# Tuning PbSe (rock salt) to a target mean nearest-neighbour distance by way of the share of Se replaced by S

For PbSe (rock salt), the share of Se replaced by S is varied until the mean nearest-neighbour distance is 3.02 Å within 0.01 Å. Each run is a PBEsol calculation in CP2K. Runs are possible only at 0, 25, 50, 75 and 100 %.

First run at 25 % gives 3.07 Å. The result lies above the target, so a second run at 75 % is needed to find the direction. It gives 3.02 Å. Target reached within the tolerance after two runs, so no further runs are needed.